# Finding the biaxial strain in the (110) plane that gives AlN (zinc blende) the wanted mean nearest-neighbour distance

We seek the biaxial strain in the (110) plane at which AlN (zinc blende) attains a mean nearest-neighbour distance of 1.910 Å to within 0.002 Å, determining it through PBE calculations in VASP 6.6.1. Only the settings -1.6, -0.8, 0, +0.8 and +1.6 % are accessible to the calculations, which restricts the comparison to these points.

The opening run is made at 0 % and returns 1.906 Å. The result so far was too low, and since stretching a crystal usually moves its atoms apart, the next run used +1.6 %, which gave 1.914 Å.

Linear estimation from the two most recent results places the target near +0.80 %. The closest setting on offer is +0.8 %, where the result is 1.910 Å. As this result falls within the tolerance around the target of 1.910 Å, the search stopped at this point.